**Matching a target minimum direct gap in BP (zinc blende) by varying the pressure**

This search looks for the pressure that brings the minimum direct gap of BP (zinc blende) to 3.788 eV, with a tolerance of 0.009 eV, using r2SCAN calculations run in Quantum ESPRESSO 7.5. The geometries were taken from an earlier relaxation with PBEsol. The available settings for this search are 0, 5, 10 and 20 GPa, so the answer has to be taken from these alone.

We begin at 0 GPa, which yields 3.608 eV. With the first run at the extreme setting and its value too low, there is no room to move outward. The search proceeds with 10 GPa and obtains 3.699 eV.

From a straight line through the latest two values, the target falls at roughly 19.8 GPa. Running the nearest setting, 20 GPa, gives 3.787 eV. Since this matches the target of 3.788 eV within the tolerance, no further runs are needed.